**Matching the mean nearest-neighbour distance of Sc2AlInO6 (R3) to a goal through the biaxial strain in the (0001) plane**

Using PBEsol in VASP, we look for the biaxial strain in the (0001) plane that brings the mean nearest-neighbour distance of Sc2AlInO6 (R3) to 1.980 Å, with a tolerance of 0.002 Å. The available settings are limited to -2, -1, 0, +1 and +2 %.

At -2 %, the first calculation yields 1.962 Å.

Our current value is too low, and stretching a crystal usually moves its atoms apart. The search therefore moves to 0 %, which gives 1.981 Å.

This lies within the tolerance around the target of 1.980 Å, and the search stops after two runs.

An interpolation between the runs puts exactly 1.980 Å at about -0.11 %.